**Which thickness of a film with (111) faces gives Mg2Si (antifluorite) the desired mean nearest-neighbour distance**

Target: a mean nearest-neighbour distance of 2.6955 Å for Mg2Si (antifluorite), within 0.0007 Å. Setting: thickness of a film with (111) faces. Method: PBEsol in VASP. Calculations are available only at 3.7, 7.3, 11 and 14.6 Å.

We start at 14.6 Å. This gives 2.7098 Å. The search began at an end of the available settings. That result exceeds the target. The next candidate is 11 Å, on the only side left. It yields 2.7014 Å. Still short of the target. A run further on, at 3.7 Å, yields 2.6952 Å. It matches the target of 2.6955 Å within the tolerance. No further runs are needed.